### Searching crystals of space group P3m1 that contain sulfur for a target band gap

Task: among 12 crystals of space group P3m1 that contain sulfur, find one with a band gap of 1.08 eV, within 0.05 eV. I compute one candidate at a time, using LDA in Quantum ESPRESSO. All structures had been relaxed with PBEsol first. Each candidate with its known mean atomic mass:

```
candidate     mean atomic mass (u)
MgZnCd2Se2S2                  67.1
Zn3HgSeS3                     71.5
Be3HgSeS3                     50.3
Mg3HgSeS3                     56.1
Zn6HgPbS8                     66.0
Cd2SeS                        84.0
Zn2BeCd3S6                    55.8
ZnCd2SeS2                     72.2
MgZnHgS3                      64.4
Pb2SeS                       131.4
Zn2Cd2TeSe2S                  84.1
CaZn2Cd3S6                    58.4
```

Among crystals of space group P3m1 that contain sulfur, a higher mean atomic mass has mostly gone with a smaller band gap in earlier results. This guides my choice. The first calculation, for Zn6HgPbS8, gives 0.00 eV. Below target. The next choice is Be3HgSeS3, with a lower mean atomic mass of 50.3 u, giving 1.04 eV. That matches 1.08 eV, so the search ends here.